The aim is the biaxial strain in the (001) plane that brings the density of HfN (rock salt) to 13.872 g/cm³, within 0.060 g/cm³. Calculations with PBEsol in VASP answer this. The accessible settings are limited to -2.4, -1.2, 0, +1.2 and +2.4 %.

At 0 %, the first run yields 14.121 g/cm³. Because stretching a crystal usually lowers its density, a value that is too high calls for +1.2 %. This gives 13.851 g/cm³. The target of 13.872 g/cm³ is thus met within tolerance, after two runs. Interpolation between the runs places exactly 13.872 g/cm³ at about +1.11 %.